Which biaxial strain in the (10-10) plane gives ZnHgSe2 (P3m1) the strain normal to the plane we want?

Calculations with PBEsol, run in VASP, are used here to find the biaxial strain in the (10-10) plane that brings the strain normal to the plane of ZnHgSe2 (P3m1) to 0.87 % within 0.20 %. Here the choice is restricted: a run can be set up at -1.6, -0.8, +0.8 and +1.6 %, but nowhere else.

At +0.8 %, the starting point, the result is −0.87 %.

The result so far is too low, and physics points the way: a crystal that is stretched in a plane usually gets thinner across it. Moving accordingly to −0.8 % gives 0.88 %.

That is within the tolerance, so the search ends after two runs.